Search among films that contain silver for a given work function

Task: among 10 films that contain silver, find one with a work function of 4.623 eV, within 0.040 eV. Method: PBEsol. Program: VASP. One candidate per run. Known values of mean nearest-neighbour distance from earlier calculations are given in the table for each candidate.

| candidate | crystal structure | film | mean nearest-neighbour distance (Å) |
|---|---|---|---|
| LiAgAu(0001) | – | 14 Å, Li at the surface | 2.7388 |
| TaAg(001) | P4/nmm | 12.1 Å | 2.7778 |
| AlAg(11-20) | WC type | 7.3 Å | 2.6817 |
| LaMgAg2(110) | Heusler | 10.1 Å | 2.9012 |
| Co2Cu2Ag(001) | C2/m | 4.3 Å | 2.4288 |
| Zr5HfAgAu2(100) | Fmm2 | 9.2 Å | 2.8725 |
| AgS(010) | C2/c | 4.2 Å | 2.4608 |
| AlCuAg(100) | C2/m | 19.7 Å | 2.6265 |
| Ag2Pd(100) | C2/m | 4.2 Å | 2.7110 |
| Hf2Ag(001) | I4/mmm | 17.7 Å | 2.9517 |

Guide for the search: in earlier results for films that contain silver, the work function is mostly smaller where the mean nearest-neighbour distance is larger.

Run 1 is for AgS(010). It gives 5.401 eV. Above the target. Next candidate: AlAg(11-20), with a larger mean nearest-neighbour distance of 2.6817 Å. Result: 4.276 eV. A straight line through the last two results puts the target at a mean nearest-neighbour distance of about 2.6136 Å. Closest among those left is AlCuAg(100) (2.6265 Å), which gives 4.630 eV. The result is within the tolerance. This crystal is the answer. The search took three runs.